**Films with (11-20) faces: a search by density of states near the Fermi level**

Among 15 films with (11-20) faces, which one has a density of states near the Fermi level of 1.196 states/eV per atom, within 0.030 states/eV per atom? Calculations with r2SCAN in VASP check one candidate at a time. Earlier calculations give the mean nearest-neighbour distance of each candidate. The table lists them.

| candidate | crystal structure | film | mean nearest-neighbour distance (Å) |
|---|---|---|---|
| InAgSn(11-20) | P3m1 | 3.5 Å | 2.733 |
| TaB2(11-20) | P6/mmm | 6.2 Å | 1.979 |
| CuAg(11-20) | R-3m | 4.1 Å | 2.577 |
| ZrVC2(11-20) | R-3m | 9.3 Å | 2.045 |
| ThAl2(11-20) | P6/mmm | 4.4 Å | 2.787 |
| SrHfB2C2(11-20) | P-3m1 | 4.4 Å | 1.960 |
| MgZr(11-20) | R-3m | 6.1 Å | 2.937 |
| Nb2PC(11-20) | P6_3/mmc | 8.2 Å | 2.240 |
| MoB2(11-20) | P6/mmm | 4.5 Å | 1.939 |
| CaSiGe(11-20) | R3m | 5.8 Å | 2.613 |
| ZrB2(11-20) | P6/mmm | 7.9 Å | 2.013 |
| AgRu(11-20) | R-3m | 6.8 Å | 2.593 |
| BaAgF6(11-20) | R-3m | 11.3 Å | 2.078 |
| Ta2C(11-20) | CdI2 type | 6.2 Å | 2.119 |
| TiSe(11-20) | – | 8 Å, Se at the surface | 2.498 |

For films with (11-20) faces, those with a larger mean nearest-neighbour distance mostly have a higher density of states near the Fermi level. This guides the choice.

1. We begin with MoB2(11-20) and get 0.565 states/eV per atom.
2. That is too low. So a crystal with a larger mean nearest-neighbour distance is next: CaSiGe(11-20), with 2.613 Å. It gives 0.758 states/eV per atom.
3. The result is below the target. We pick a crystal with a larger mean nearest-neighbour distance. This is MgZr(11-20), at 2.937 Å. It gives 1.187 states/eV per atom.

The result meets 1.196 states/eV per atom. This is the crystal we sought, found after three runs.